**Screening crystals that contain tin for a target band gap**

The task is to find a crystal with a band gap of 1.7 eV among 8 crystals that contain tin. A result within 0.1 eV counts. We run r2SCAN in VASP, one candidate at a time.

Each candidate's formation energy is known from earlier calculations. The table lists them.

```
candidate         formation energy (eV/atom)
CuAgPdSn (Pmmm)                      -0.1183
BaTi2SnO6 (Amm2)                     -2.9602
ZnSnN2 (Ima2)                         0.3215
SiSn5N8 (Pm)                          0.0010
Li2SnTe3 (Cc)                        -0.7011
TiSnBr6 (Fm-3m)                      -1.1433
InAu2Sn (P-6m2)                      -0.2200
HfGeSnC (P3m1)                        0.4262
```

Here a rule from crystals that contain tin helps. As the formation energy goes up, the band gap mostly goes down in these crystals. We choose accordingly. We start with HfGeSnC. The result is 0.0 eV. Since the value is too low, a crystal with a lower formation energy is chosen next. This is TiSnBr6, with -1.1433 eV/atom, and it gives 1.5 eV. With the result below the target, the search moved to BaTi2SnO6, whose formation energy is lower at -2.9602 eV/atom, and obtained 2.0 eV. So far, nothing fits. Our rule, applied to the results, narrows the formation energy to the range from -2.9602 eV/atom to -1.1433 eV/atom. We have no untried crystal in that range. The best we found was TiSnBr6, at 1.5 eV.